Target: a density of states near the Fermi level of 0.379 states/eV per atom for ScRuP (P-62m), within 0.008 states/eV per atom. The setting varied is share of Sc replaced by Zr, and the density of states near the Fermi level is calculated with WC using Quantum ESPRESSO. Structures used here had been relaxed beforehand with PBE. Runs are available only at 0, 33.3, 66.7 and 100 %.

Run 1 was made at 33.3 % and gave 0.471 states/eV per atom. Since the value is too high and the direction is not yet known, a second run was made at 100 %. It gives 0.531 states/eV per atom. The last step went the wrong way, so 0 %, on the other side, is next. It gives 0.380 states/eV per atom. The result meets the target (0.379 states/eV per atom) within tolerance. Search complete.